Identifying a crystal with the required effective hole mass among crystals of space group I-4m2

This section describes a search among 10 crystals of space group I-4m2 for one whose effective hole mass equals 0.615 mₑ, within 0.100 mₑ. Each candidate is calculated individually with mBJ in VASP 6.6.1. All calculations were performed on structures that had been relaxed beforehand with PBEsol. Values of the band gap from earlier calculations are available for each candidate and are shown in the table below.

```json
[
  {"candidate": "Zn2CdSe2S", "band gap (eV)": 2.56},
  {"candidate": "ScNbGe2O8", "band gap (eV)": 4.10},
  {"candidate": "Y2TeSe2", "band gap (eV)": 0.94},
  {"candidate": "In2BP3", "band gap (eV)": 1.00},
  {"candidate": "Al2BP3", "band gap (eV)": 1.62},
  {"candidate": "Zn3SeS2", "band gap (eV)": 3.33},
  {"candidate": "Ga2BP3", "band gap (eV)": 1.42},
  {"candidate": "Al2GaAsP2", "band gap (eV)": 2.29},
  {"candidate": "HfSiGeSnO8", "band gap (eV)": 4.61},
  {"candidate": "MgZn2Se2S", "band gap (eV)": 3.41}
]
```

Earlier results for crystals of space group I-4m2 show that those with a larger band gap mostly have a larger effective hole mass. This relation is used to guide the choice of candidates.

The search begins with Ga2BP3. Its effective hole mass is calculated to be 0.307 mₑ. The value lies below the target. The search therefore moves to Al2BP3, whose band gap of 1.62 eV is larger, and obtains 0.405 mₑ. Being below the target, this result points to a crystal with a larger band gap. Al2GaAsP2, whose band gap is 2.29 eV, gives 0.336 mₑ. The calculation for Al2GaAsP2 moves the result away from the target. Since this contradicts the rule of thumb, the band gap cannot be the only relevant factor. The search proceeds with the remaining candidates. Since the result falls short of the target, the next candidate should have a larger band gap. Zn2CdSe2S, at 2.56 eV, is selected and yields 0.451 mₑ. On a linear estimate from the last two results, the target corresponds to a band gap of about 2.95 eV. The candidate nearest to this is Zn3SeS2, at 3.33 eV, and the calculation gives 0.516 mₑ. This crystal meets the criterion, and no further candidates need to be examined.